Which pressure brings ScAl3 (Cu3Au type) to the desired maximum zone-centre phonon frequency without LO shift

At which pressure does the maximum zone-centre phonon frequency without LO shift of ScAl3 (Cu3Au type) reach 332 cm⁻¹, within 3 cm⁻¹? To answer this I ran calculations with PBE+D2 in Quantum ESPRESSO. Runs are possible only at the following settings: 0, 2.5, 5 and 10 GPa.

The starting point was 0 GPa, where the result was 315 cm⁻¹.

2.5 GPa was tried next, because the first run, made at the end of the range of settings, gave a value that was too low and left candidates on one side only. It gave 332 cm⁻¹. As this is within the tolerance, no further runs were needed. The search took two runs in total.